The biaxial strain in the (001) plane that gives WMoSi4 (P2) a chosen strain normal to the plane

The task is to find a biaxial strain in the (001) plane for WMoSi4 (P2). At that biaxial strain in the (001) plane, the strain normal to the plane should be 1.21 %, within 0.20 %. Calculations with PET-OMat-S in UPET 0.3.1 answer this. The settings at which a calculation may be performed are restricted to -3, -1.5, +1.5 and +3 %.

Start at +3 %. The result is -2.26 %.

So far the result was too low. It is known that a crystal that is stretched in a plane usually gets thinner across it. That pointed to +1.5 % as the next setting. The run gave -1.15 %.

A linear estimate from the last two runs points to about -1.7 %. The run at -1.5 % is the nearest possible. Its value is 1.26 %.

The target is 1.21 %, and this is within the tolerance. We stop here.